Question: which pressure gives ZrGeO4 (I4_1/a) a volume per atom of 9.82 Å³, within 0.03 Å³? It is answered by runs with PBEsol in VASP 6.6.1. The setting must be one of 0, 5, 10 and 15 GPa, as no other runs are possible.

The first run, at 5 GPa, gives 10.18 Å³. Next step: 10 GPa, chosen because the value is too high and pressure lowers the volume per atom. This run gives 9.99 Å³. Next comes 15 GPa, the available setting nearest to 14.5 GPa, where a straight line through the last two runs reaches the target. It gives 9.81 Å³. Here the result meets the target of 9.82 Å³ within the tolerance, and the search is finished.